One of 10 films with (100) faces with an ionisation energy of 3.113 eV, within a tolerance of 0.090 eV, is sought. The candidates are calculated in turn with PBEsol, using GPAW. From earlier calculations, the mean nearest-neighbour distance is known for each of the candidates. The table below gives these values.

```
candidate         crystal structure    film  mean nearest-neighbour distance (Å)
Rb2CuBr2Cl2(100)               Cmce   8.1 Å                                2.635
Cs2LiVS4(100)                  Fddd   5.8 Å                                2.463
LiBeAs(100)                  P4/nmm  14.9 Å                                2.388
K3AuGe4(100)                   Pmmn   6.6 Å                                2.757
NaLiGa2Te4(100)                 I-4   6.8 Å                                2.625
GaIn2As3(100)                  Imm2   4.2 Å                                2.482
RbC2N3(100)                    Pbcm   8.6 Å                                1.486
CuAgS(100)                     Cmcm   5.8 Å                                2.261
GePbSeS(100)                 Pmn2_1   4.1 Å                                2.640
SrCdSbF(100)                 P4/nmm   6.6 Å                                2.589
```

In earlier results for films with (100) faces, the ionisation energy mostly falls as the mean nearest-neighbour distance rises, a larger mean nearest-neighbour distance going with a lower ionisation energy. This trend guides the selection.

For the first candidate, RbC2N3(100), the calculation gives 6.265 eV. A crystal with a larger mean nearest-neighbour distance is needed because the last value is too high. The choice falls on SrCdSbF(100) (mean nearest-neighbour distance 2.589 Å), which gives 3.146 eV. This crystal is therefore the one that was sought, and the search ends.